### Screening crystals of four elements by mean nearest-neighbour distance

Which of 10 crystals of four elements has a mean nearest-neighbour distance of 1.224 Å, within 0.030 Å? We calculate the mean nearest-neighbour distance for one candidate at a time, with r2SCAN+D3(BJ)-ATM in the unnamed plane-wave code. We already know the mean atomic mass for each candidate:

```
candidate	structure	mean atomic mass (u)
KBa4P3O	I4/mcm	77.48
HfTi2Ta2Si5	R3m	77.65
Al2InBP4	R3m	37.94
KLaZr2O6	P4/mmm	45.64
ScAlIn2N4	Pmmm	44.70
YV2AlO8	I-4	28.81
Ga4TeSeS2	P3m1	68.70
LaSc2BiO6	R3	53.38
In4GeSb2Se	I-42m	106.80
SiH9C3Cl	P2_1/m	7.76
```

Earlier results for crystals of four elements show that those with a higher mean atomic mass mostly have a larger mean nearest-neighbour distance. We use this to guide the choice. The first candidate is KLaZr2O6. Its mean nearest-neighbour distance comes out as 2.221 Å. The result lies above the target. The next candidate needs a lower mean atomic mass. We take SiH9C3Cl (7.76 u) and get 1.218 Å. This crystal fits the target of 1.224 Å. We end the search here.